The task here is to find the strain along [001] under uniaxial stress at which Pt2Si (I4/mmm) has a volume per atom of 15.12 Å³, allowing 0.01 Å³ either way. The calculations use LDA in GPAW 26.7.0. I can only run the calculation at the following settings: 0, +0.5, +1 and +1.5 %.

A run at 0 % comes first, and it yields 15.04 Å³.
My result is too low at this point. Since stretching a crystal usually gives it more volume, the next setting should be +1 %. It gives 15.09 Å³.
Fitting a straight line through the two latest runs, I estimate +1.60 %. At +1.5 %, the closest setting available, the value is 15.12 Å³.
This result lies within the tolerance of the target value, so no further run is needed.